Which biaxial strain in its plane gives SnSeS (single layer) a film height of 3.044 Å, within 0.005 Å? Runs with PET-MAD-S 1.6+D3(BJ) in UPET settle the question. Calculations are available only at the following settings: -1.2, 0, +1.2 and +2.4 %.

The search begins at −1.2 %, with a result of 3.074 Å. A value that is too high at an extreme setting leaves one direction open. The search moves to 0 %, which gives 3.043 Å. The result meets the target of 3.044 Å within the tolerance, so no further run is needed. The search took two runs.